The formation energy of 13 crystals that contain tungsten is calculated one candidate at a time, with r2SCAN+D3(BJ) in GPAW 26.7.0, until one reaches -0.3395 eV/atom within 0.0300 eV/atom. Each candidate is listed with its known mean atomic mass:

| candidate | mean atomic mass (u) |
|---|---|
| WMoSeS3 (P3m1) | 75.8 |
| NbReW2S8 (Pmm2) | 75.3 |
| Re2W2TeSe7 (Pm) | 118.4 |
| WMoSe3S (Pm) | 91.5 |
| Nb2W2Se3S5 (Pm) | 79.2 |
| Ta2W2TeSe7 (Cm) | 117.5 |
| W4TeSe4S3 (P3m1) | 106.3 |
| VWMo2Se8 (Pm) | 88.2 |
| WMo3S12 (P4) | 53.5 |
| TiWS4 (Cm) | 60.0 |
| TaW3S8 (Pmm2) | 82.4 |
| WTeSe (P-3m1) | 130.1 |
| NbVReWS8 (Pmm2) | 64.2 |

Earlier results for crystals that contain tungsten show that a higher mean atomic mass mostly goes with a higher formation energy. This guides the choice of candidates.

For W4TeSe4S3, the first candidate, the formation energy is -0.6741 eV/atom. The value falls short of the target, so the next candidate has a higher mean atomic mass. WTeSe, at 130.1 u, gives -0.3387 eV/atom. That is close enough to the target, and this crystal is the one looked for.